## Reaching a wanted density in PdTe2 (CdI2 type) by adjusting the strain along [11-20] under uniaxial stress

We now ask at which strain along [11-20] under uniaxial stress the density of PdTe2 (CdI2 type) reaches 8.460 g/cm³, to within 0.005 g/cm³, and we answer this with calculations using PBEsol in the unnamed plane-wave code. We should keep in mind that runs are possible only at -4.5, -3, -1.5 and 0 %.

The first run, at 0 %, gives 8.372 g/cm³. So far the result is too low. Physics tells us that stretching a crystal usually lowers its density, and following that hint we move to -1.5 %, where the value comes out at 8.405 g/cm³.

The straight line through the two most recent runs crosses the target at about -4.0 %. Taking the closest available setting, -4.5 %, we find 8.463 g/cm³. The result therefore lies close enough to the target of 8.460 g/cm³, and we stop after three runs.